Using PBEsol in VASP, I vary the biaxial strain in the (001) plane until the minimum direct gap of Mg2Zn2Te3Se (Pm) is 0.613 eV to within 0.007 eV. I can only run the calculations at 0, +1, +2 and +3 %.

I started at 0 % and got 0.749 eV. My starting point was already at the end of the range, and the result there was too high. That leaves only one direction to go, so the next run was +2 %, which gave 0.698 eV. Still short of the target after a step the right way. I tried +3 %, further on: 0.616 eV. This is within tolerance, so the search ends after three runs.